This page records a search for the biaxial strain in the (0001) plane at which the strain normal to the plane of GaInSb2 (P3m1) comes to 0.47 %, with a tolerance of 0.10 %. All runs use PBEsol in VASP. Only the settings -2, -1, +1 and +2 % are available for runs.

The search begins with a run at -2 %, giving 1.04 %. As a crystal that is stretched in a plane usually gets thinner across it, and the result so far is too high, +1 % is tried next. It yields -0.46 %. A linear estimate from the last two runs gives about -0.9 %. The nearest setting we can use is -1 %, and it yields 0.52 %. With 0.52 % at -1 %, the target of 0.47 % is met, after three runs in total.